### Finding the biaxial strain in the (001) plane that gives AlGaIn2As3P (Cm) a chosen density

Target: a density of 4.769 g/cm³ for AlGaIn2As3P (Cm), within 0.010 g/cm³. The setting to vary is the biaxial strain in the (001) plane. All runs use PET-OMat-S in UPET 0.3.1. The search is limited to -1.2, 0, +1.2 and +2.4 %. Runs cannot be made at any other setting.

The first run is at 0 %. It gives 4.701 g/cm³. The value so far is too low. It is known that stretching a crystal usually lowers its density. The next setting is therefore −1.2 %. It gives 4.769 g/cm³. This lies within the tolerance. The search took two runs.